# Value of the strain along [111] under uniaxial stress for a chosen uniaxial stress in BaZrO3 (cubic perovskite)

The task is to find the strain along [111] under uniaxial stress at which BaZrO3 (cubic perovskite) has a uniaxial stress of -2.319 GPa, within 0.200 GPa, using PBE in VASP 6.6.1. Calculations are available only at the following settings: -1, -0.5, +0.5 and +1 %.

A first run is made at -0.5 %. It gives -1.081 GPa. The value so far is too high. Since more stretching needs more tensile stress, the next run uses -1 %, which gives -2.179 GPa. The result meets the target of -2.319 GPa within the tolerance, so no further run is needed. The search took two runs.